To find the biaxial strain in the (001) plane at which the in-plane stress of Ge2SiN4 (Cc) comes to 3.579 GPa (within 0.700 GPa), I did a series of PBEsol calculations with VASP 6.6.1. Only -1.5, -0.75, +0.75 and +1.5 % are available as settings for these runs.

At -0.75 %, the first result was -3.452 GPa.

With the current value too low, and given that more stretching needs more tensile stress, the sensible next step was +0.75 %. It produced 3.359 GPa.

Since that falls inside the tolerance, no further runs were needed. In total it took two runs.